A volume per atom of 16.30 Å³, within 0.20 Å³, is sought among 8 crystals that contain copper. For this purpose, the candidates are calculated individually with VASP 6.6.1 at the PBEsol level. Known values of the mean atomic mass are collected for every candidate in the table below.

| candidate | structure | mean atomic mass (u) |
|---|---|---|
| Al3Cu | R-3m | 36.12 |
| Na3Cu2F5 | I4/mmm | 29.11 |
| Al6Cu2Pt | P-3m1 | 53.78 |
| AlCu2BC2 | P-6m2 | 31.48 |
| Cu5Br2Cl3 | Immm | 58.39 |
| Al8Co3Cu3Rh2 | Pmm2 | 49.32 |
| CuBiC2O6 | R-3 | 39.25 |
| NaCuO2 | C2/m | 29.63 |

For crystals that contain copper, a higher mean atomic mass has been found in earlier results to go mostly with a larger volume per atom, and the selection was guided accordingly. Starting with Al8Co3Cu3Rh2, a value of 12.35 Å³ is obtained. With the result below the target, Cu5Br2Cl3 is selected next for its higher mean atomic mass of 58.39 u. This yields 16.73 Å³. A crystal with a lower mean atomic mass is required because the result lies above the target. Al6Cu2Pt, with a mean atomic mass of 53.78 u, is calculated next and gives 16.19 Å³. As this value lies within the tolerance of the target, the search among the crystals was concluded with this candidate.